This section determines the biaxial strain in the (0001) plane at which the band gap of Ge3N4 (P6_3/m) reaches 1.720 eV, within 0.040 eV. The answer is obtained from PW91 calculations in VASP 6.6.1. Before these calculations, all structures were relaxed with PBEsol. The available runs are restricted to the settings -1.2, 0, +1.2 and +2.4 %.

At 0 %, the first run yields 1.984 eV. The result lies above the target. To establish the direction, a second calculation is carried out at −1.2 %, which yields 2.200 eV. A straight line through the last two runs reaches the target at about +1.5 %. The nearest available setting is +1.2 %, which gives 1.716 eV. This lies within the tolerance, and the search is complete after three runs.